**Tuning the volume per atom of LaH2 (fluorite) by biaxial strain in the (001) plane**

Calculations (PBEsol, the unnamed code) are used to find at which biaxial strain in the (001) plane the volume per atom of LaH2 (fluorite) equals 14.537 Å³, to within 0.010 Å³. The available settings are limited to -1, -0.5, 0, +0.5 and +1 %.

The search begins at 0 %, which gives 14.597 Å³.
Because stretching a crystal usually gives it more volume, and the value obtained so far is too high, the search was moved to -1 %. This run gave 14.472 Å³.
The last two runs, joined by a straight line, put the target near -0.48 %. At -0.5 %, the nearest available setting, 14.535 Å³ is obtained.
The value is within the tolerance, and the search was stopped here, after three runs.